Which of 12 crystals of three elements has a band gap of 4.285 eV, within 0.200 eV? To find out, we calculate the band gap of one candidate after another with HSE06 in VASP 6.6.1. The geometries were taken from an earlier relaxation with PBE. The following table lists the candidates together with their known mean atomic mass.

| candidate | structure | mean atomic mass (u) |
|---|---|---|
| In3Sb2P | I-4m2 | 103.2 |
| MnPtSb | half-Heusler | 123.9 |
| Zn4Te3S | P-43m | 84.5 |
| CuBiBr4 | Cmmm | 98.7 |
| AlAuO2 | R-3m | 64.0 |
| Na2PdAs2 | Cmcm | 60.4 |
| BiVO4 | I4_1/amd | 54.0 |
| ZrTiO4 | P2_12_12 | 33.8 |
| K2HfCl6 | Fm-3m | 52.2 |
| LiCuCl2 | P4/mmm | 35.3 |
| Hg2TeS | P-4m2 | 140.2 |
| KYS2 | R-3m | 48.0 |

For crystals of three elements, previous results indicate that the band gap is mostly smaller where the mean atomic mass is higher. This trend is used to choose candidates. For LiCuCl2, the first crystal calculated, the result is 2.468 eV. Since the value is too low, the next candidate is ZrTiO4, with a lower mean atomic mass of 33.8 u. Its result is 4.167 eV. Since this is within the tolerance of the target, no further crystals need to be examined.